Using rVV10 in VASP, I searched for the pressure at which HfTe2 (CdI2 type) has a lattice parameter a of 3.9973 Å, to within 0.0030 Å. The available runs cover 0, 0.5, 1 and 1.5 GPa and nothing in between.

I start at 1 GPa and get 3.9868 Å.

With the value too low, I used what is known from physics: pressure usually shortens the lattice parameters. That pointed me to 0 GPa, and the run gave 4.0193 Å.

From a straight line through the last two runs I expect the target near 0.68 GPa, so I go to 0.5 GPa, the closest available. The result is 4.0030 Å.

No available setting hits the target of 3.9973 Å within the tolerance. It lies between the results of 0.5 GPa and 1 GPa, which are next to each other. Of these two, 0.5 GPa comes closest, giving 4.0030 Å. By a straight line between them, the target would be reached at about 0.68 GPa.